# Search among crystals that contain sulfur for a crystal with a given band gap

Which of 10 crystals that contain sulfur has a band gap of 2.8 eV within 0.2 eV? The band gap is calculated with evGW0@r2SCAN in VASP, one candidate at a time. Prior to these calculations, the structures were relaxed with HSE06+D3. The mean atomic mass of each candidate is already known:

```
candidate  structure  mean atomic mass (u)
W2TeSe2S        P3m1                 114.2
MoS2        P6_3/mmc                  53.4
SO2             Aea2                  21.4
GaS         P6_3/mmc                  50.9
La2Te2S         R-3m                 113.0
ZrS2       CdI2 type                  51.8
H4CSN2        Pmc2_1                   9.5
SnS2          P6_3mc                  60.9
Zr2Se3S        P-3m1                  75.2
Bi2Te2S         R-3m                 141.0
```

The choice uses the trend found earlier for crystals that contain sulfur: a higher mean atomic mass mostly comes with a smaller band gap.

1. MoS2 comes first and gives 1.5 eV.
2. Since the result is too low, we turn to a lower mean atomic mass and take H4CSN2 (9.5 u). It gives 6.3 eV.
3. From the last two results, a straight line suggests a mean atomic mass of about 41.5 u. GaS, with 50.9 u, is nearest among the rest and gives 2.9 eV.

This result is within tolerance of the target, so this is the crystal sought.